### The share of S replaced by Se that gives TaSN (P4/nmm) a chosen transverse speed of sound

For TaSN (P4/nmm), the transverse speed of sound depends on share of S replaced by Se. The aim is a value of 2.797 km/s, within 0.030 km/s. The calculations are done with PET-OMat-S in UPET. The settings at which a calculation may be performed are restricted to 0, 25, 50, 75 and 100 %.

The first run is at 100 %. It gives 2.551 km/s.

An end setting was tried first, and the value was too low. The remaining settings all lie on one side of it. Next comes 50 %, which gives 2.704 km/s.

A linear estimate puts the target near 20 %. The nearest setting available is 25 %. There the result is 2.874 km/s.

The available settings cannot reach 2.797 km/s. The target lies between the results of the neighbours 25 % and 50 %. Each result is outside the tolerance. The nearer one belongs to 25 %: 2.874 km/s. On a straight line, the target would be reached at about 36 %.